The density of InNi6As (P4/mmm) is to be brought to 9.200 g/cm³, with a tolerance of 0.008 g/cm³, by varying the biaxial strain in the (001) plane. All values are obtained from PBE calculations in VASP. It is assumed that runs are possible at -1.5, -1, -0.5 and 0 % and at no other settings.

The first run, at 0 %, gives 9.137 g/cm³. The next setting is fixed by the observation that stretching a crystal usually lowers its density. As the present value is too low, the run is made at −0.5 %. It gives 9.176 g/cm³.

From a linear estimate based on the last two results, the target should be reached near −0.81 %. The run is therefore made at −1 %, the closest setting available, and 9.216 g/cm³ is obtained. No setting meets the tolerance. The neighbouring settings −1 % and −0.5 % give results on either side of 9.200 g/cm³, and the nearer of them, from −1 %, is 9.216 g/cm³. Linear interpolation between the two places the target at about −0.80 %.

The table below lists the runs described above, in the order in which they were performed.

```
strain (%)  density (g/cm³)
0                     9.137
−0.5                  9.176
−1                    9.216
```